Pressure needed for a chosen mean nearest-neighbour distance in HfNiSn (half-Heusler)

The mean nearest-neighbour distance of HfNiSn (half-Heusler) should come to 2.613 Å, within 0.005 Å. I search over the pressure, with PW91 in GPAW. I have no settings other than 0, 4, 8 and 12 GPa to work with.

At 0 GPa the result is 2.647 Å. So far the result is too high. I know that pressure usually brings the atoms closer together. That points to 4 GPa, and there I got 2.622 Å. Right way, too small a step. I try 8 GPa, which gives 2.599 Å. The results for 4 GPa and 8 GPa lie on either side of 2.613 Å, and these two settings are neighbours. Both are outside the tolerance, so the search stops here. 4 GPa comes closest, with 2.622 Å. A linear estimate gives 5.6 GPa for the target.